Question: which of 11 crystals of three elements has a maximum zone-centre phonon frequency without LO shift of 205.5 cm⁻¹, within 20.0 cm⁻¹? The maximum zone-centre phonon frequency without LO shift is calculated with PBEsol in the unnamed plane-wave code, one candidate at a time.

Each candidate's volume per atom, as found in earlier calculations, is given in the table.

```json
[
  {"candidate": "Ag2SiO3 (Pmmn)", "volume per atom (Å³)": 12.60},
  {"candidate": "Ce2ZrS6 (P-3m1)", "volume per atom (Å³)": 21.48},
  {"candidate": "NbMoSi4 (C2/m)", "volume per atom (Å³)": 13.86},
  {"candidate": "BaWSe4 (I4_1/a)", "volume per atom (Å³)": 31.06},
  {"candidate": "NbRu4Mo (C2/m)", "volume per atom (Å³)": 14.57},
  {"candidate": "Na5BrCl4 (I4/mmm)", "volume per atom (Å³)": 22.85},
  {"candidate": "Ca2TaN3 (C2/m)", "volume per atom (Å³)": 12.61},
  {"candidate": "Zn3PbTe4 (P6_3mc)", "volume per atom (Å³)": 31.78},
  {"candidate": "Al2CoW (P4/mmm)", "volume per atom (Å³)": 13.16},
  {"candidate": "SnPbSe2 (R-3m)", "volume per atom (Å³)": 27.33},
  {"candidate": "Sn4TeS3 (R-3m)", "volume per atom (Å³)": 25.35}
]
```

The choice uses a trend from earlier results for crystals of three elements: where the volume per atom is larger, the maximum zone-centre phonon frequency without LO shift is mostly lower.

First candidate: NbRu4Mo, with 237.0 cm⁻¹. The result is above the target. A larger volume per atom is needed, so Ce2ZrS6 (21.48 Å³) comes next and gives 292.6 cm⁻¹. Here the rule of thumb fails: Ce2ZrS6 moved the result away from the target. Volume per atom is not the whole story. The search goes on. Since the value is too high, the next candidate has a larger volume per atom: Na5BrCl4, with 22.85 Å³. Result: 226.2 cm⁻¹. Linear estimate from the last two results: volume per atom about 23.28 Å³. The nearest remaining candidate, Sn4TeS3 at 25.35 Å³, gives 218.8 cm⁻¹. This crystal meets the target 205.5 cm⁻¹, and the search ends.